### Tuning the formation energy of SbSI (P2_1/m) by share of S replaced by Se

This section determines, by PBEsol calculations in GPAW, the share of S replaced by Se that brings the formation energy of SbSI (P2_1/m) to −0.4270 eV/atom within 0.0010 eV/atom. Calculations are available only at the following settings: 0, 25, 50, 75 and 100 %.

The search begins at 75 %, where the value obtained is −0.4219 eV/atom.

The value exceeds the target, and the direction of the dependence is not yet known. A second run at 50 % gives −0.4264 eV/atom.

With this result the target of −0.4270 eV/atom is reached within the tolerance, and the search stops.